The target is a lattice parameter a of 5.1303 Å for Al3AgSn (Cm), within 0.0090 Å, and the setting to find is the pressure. The runs used PBEsol in SIESTA. The setup allows runs at 0, 2.5, 5 and 10 GPa and at no other settings.

The first setting is 2.5 GPa. The result is 5.1691 Å.

The value so far is too high. Since pressure usually shortens the lattice parameters, the next run was 5 GPa, which gave 5.1262 Å.

That is within the tolerance of the target, so the search ends here.